Worked example: which of the crystals of three elements has the wanted effective electron mass

We are given 11 crystals of three elements. We look for one whose effective electron mass equals 0.50 mₑ to within 0.03 mₑ. Each candidate is calculated separately with vdW-DF-cx in SIESTA.

Before starting, we collect the band gap of each candidate. These results come from earlier calculations and appear in the table below.

```
candidate,structure,band gap (eV)
Ga4TeSe3,P3m1,0.479
Si2SnO6,C222,3.061
BaSrF4,P4/nmm,6.698
Cd2TeSe,Cm,0.576
MgGeN2,Pna2_1,2.554
ZrHfCl8,P2,3.451
MgGeAs2,Pna2_1,0.607
MgGeP2,Pna2_1,1.327
Al2AsP,R3m,1.327
K2NaCl3,I4/mmm,5.136
ScB2N3,Fmm2,0.413
```

Earlier results give us a guide for crystals of three elements. The band gap and the effective electron mass mostly rise together in them. So a larger band gap points to a larger effective electron mass. We start with ZrHfCl8. The calculation gives 4.79 mₑ. Too high. Next comes ScB2N3, with a smaller band gap of 0.413 eV. It yields 0.49 mₑ. This is within the tolerance. So this crystal is the one we were looking for.